At what biaxial strain in the (110) plane does the density of Cu2HgGeS4 (I-42m) come to 5.563 g/cm³ (within 0.007 g/cm³)? To find out, we ran r2SCAN calculations in the unnamed code. The available settings are -1, -0.5, 0, +0.5 and +1 %, and no others can be run.

The first run, at 0 %, gives 5.515 g/cm³. We know that stretching a crystal usually lowers its density. With the current value too low, that points toward −0.5 %, which comes out at 5.548 g/cm³. Right direction, but still short of the target. We continue to −1 % and get 5.582 g/cm³. Between the neighbouring settings −1 % and −0.5 %, the result passes 5.563 g/cm³, but neither run is close enough to count. The best we have is −0.5 %, with 5.548 g/cm³. If the result changed linearly between the two, the target would be reached at about −0.72 %.